Here 15 crystals of space group Imm2 are checked one at a time for a band gap of 0.58 eV, to within 0.08 eV, using SCAN in GPAW. The crystal structures were relaxed beforehand with PBEsol.

The candidates and their known mean atomic mass are as follows.

| candidate | mean atomic mass (u) |
|---|---|
| Al2GaP3 | 36.1 |
| Al2BP3 | 26.3 |
| Al2InP3 | 43.6 |
| Ga2InP3 | 57.9 |
| Ga3AsP2 | 57.7 |
| Al4GaP5 | 33.3 |
| HfTiNbN3 | 60.2 |
| Al4GaAs5 | 55.2 |
| Al2GaSbAs2 | 65.9 |
| HfNbWN3 | 82.9 |
| AlGa2P3 | 43.2 |
| Al2InSbAs2 | 73.4 |
| Ga2SbAsP2 | 66.3 |
| Ga2InSb3 | 103.3 |
| TaNbN2 | 75.5 |

The choice is guided by earlier results for crystals of space group Imm2. There, crystals with a higher mean atomic mass mostly had a smaller band gap.

The first candidate is Al2GaSbAs2. Its band gap comes out at 1.28 eV.

That is too high, so next is a crystal with a higher mean atomic mass. This is HfNbWN3, at 82.9 u, and it gives 0.00 eV.

The linear estimate is a mean atomic mass of about 75.2 u. TaNbN2, whose mean atomic mass is 75.5 u, comes nearest and gives 0.57 eV.

This crystal meets the target, and we stop.